The question is this. At what pressure does the Fermi velocity of ZnSiN2 (P-6m2) reach 3.467 ×10⁵ m/s, within 0.010 ×10⁵ m/s? We answer it with rev-vdW-DF2 calculations in VASP 6.6.1. The available settings are 0, 1.5, 3 and 6 GPa. No others can be run.

A first calculation at 3 GPa gives 3.526 ×10⁵ m/s. The value is above the target. To find out which way to move, we add a run at 0 GPa. This gives 3.371 ×10⁵ m/s.

Fit a straight line to the last two points. It meets the target at about 1.9 GPa. So the next run is at 1.5 GPa, the nearest setting, and gives 3.470 ×10⁵ m/s. This is within the tolerance, so the search ends.

The following table gathers the runs just described. The order is that in which they were made.

```
pressure (GPa)	mean Fermi velocity (×10⁵ m/s)
3	3.526
0	3.371
1.5	3.470
```